Share of Mo replaced by Nb as a means of fixing the density of MoN (NiAs type)

Aim: to find the share of Mo replaced by Nb at which the density of MoN (NiAs type) reaches 9.00 g/cm³, within 0.05 g/cm³. Method: HSE06 calculations in the unnamed code. The protocol allows calculations at 0, 33.3, 50, 83.3 and 100 % and at no intermediate or further settings.

Run 1, at 83.3 %, gives 8.52 g/cm³.

The result lies below the target. A single run cannot indicate the direction of change, so a second is made at 100 %, returning 8.35 g/cm³.

On a linear estimate the target lies at about 36 %. Of the settings available, 33.3 % is nearest. It gives 9.02 g/cm³.

This is within the tolerance, and the search ends.

The table below records every run in the sequence in which it was made.

| share replaced (%) | density (g/cm³) |
|---|---|
| 83.3 | 8.52 |
| 100 | 8.35 |
| 33.3 | 9.02 |